At what pressure is the lattice parameter c of TiB2 (P6/mmm) equal to 3.2120 Å, within 0.0020 Å? We answer with PET-OMat-S runs in UPET. The search is restricted to 0, 1.5, 3 and 4.5 GPa, since no other settings can be run.

Run 1, at 0 GPa, gives 3.2240 Å.

So far the result is too high, and pressure usually shortens the lattice parameters. This points to 1.5 GPa, which gives 3.2153 Å.

Still short of the target in the right direction, we move further to 3 GPa. It yields 3.2069 Å.

The target 3.2120 Å falls between the results for the adjacent settings 1.5 GPa and 3 GPa, and neither lies within the tolerance. The closest result is 3.2153 Å, for 1.5 GPa. A linear estimate gives about 2.1 GPa.